This search looked for the strain along [010] under uniaxial stress that brought the band gap of NaSi2N3 (Cmc2_1) to 5.733 eV, within 0.005 eV, using HSE06 calculations in VASP 6.6.1. The crystal structures had been relaxed with PBEsol before these calculations. Only -2.4, -1.6, -0.8 and 0 % were available as settings for the runs.

The search began at −0.8 %, which gave 5.773 eV. The result lay above the target, and a second point was needed to find the direction. At −1.6 % the value was 5.805 eV.

A straight line through the last two runs reached the target at about +0.20 %. The nearest available setting was 0 %, which gave 5.736 eV. Since this lay within the tolerance, the search was complete.